Find the share of Cd replaced by Zn for which the lattice parameter a of CdSe (wurtzite) is 4.2283 Å, to within 0.0200 Å. The lattice parameter a comes from PBEsol calculations in Quantum ESPRESSO 7.5. The available settings are 0, 25, 50, 75 and 100 %. There are no runs at any other setting.

The first calculation, at 0 %, yields 4.3094 Å. Too high at an extreme setting means the search can only move one way. The next run uses 50 % and returns 4.1239 Å. A linear estimate from the last two runs gives about 22 %. The closest available setting is 25 %, and it gives 4.2146 Å. That meets the target of 4.2283 Å within the tolerance, which ends the search.